Calculations with PET-OMAD-S, run in UPET, were set up to find the share of Zn replaced by Be at which the Young's modulus of ZnTe (zinc blende) reached 70.26 GPa, give or take 2.00 GPa. Only a fixed set of settings was available for the simulations: 0, 25, 50, 75 and 100 %.

The search began at 75 %, which gave 88.22 GPa.

The first value was too high. Without knowing which way to move, we ran a second calculation at 50 %, which gave 78.47 GPa.

A straight line through the last two runs reached the target at about 29 %. The nearest available setting was 25 %, which gave 69.37 GPa.

This matched 70.26 GPa closely enough, and the search was complete.